# Tuning the volume per atom of B2AsP (P3m1) through the biaxial strain in the (0001) plane

Using PET-OMat-S in UPET 0.3.1, we search for the biaxial strain in the (0001) plane that gives B2AsP (P3m1) a volume per atom of 12.620 Å³, within 0.060 Å³. At settings other than -2.4, -1.2, 0, +1.2 and +2.4 %, no runs could be done.

The search begins at 0 %, and the result there is 12.873 Å³. Up to this point the value was too high. It is known that stretching a crystal usually gives it more volume, so the search moved to -2.4 % and obtained 12.308 Å³. The last two runs give a linear estimate of about -1.1 %. The nearest setting to this is -1.2 %, where the result is 12.584 Å³. This is within the tolerance, so the search ended after three runs.